Calculations with rigid-ion Morse in LAMMPS were used to find at which biaxial strain in the (001) plane the density of BaSrTi2O6 (Fm-3m) came to 5.630 g/cm³, within 0.010 g/cm³. The settings open to the runs were limited to -4.5, -3, -1.5 and 0 %.

The search began at 0 %, which gave 5.552 g/cm³. At this point the result was too low. It is known that stretching a crystal usually lowers its density, so the search moved to -3 %. This gave 5.697 g/cm³. From the last two runs, a linear estimate placed the target near -1.6 %. The closest setting that could be used was -1.5 %, where the value was 5.627 g/cm³. This met the target within the tolerance. In all, three runs were made.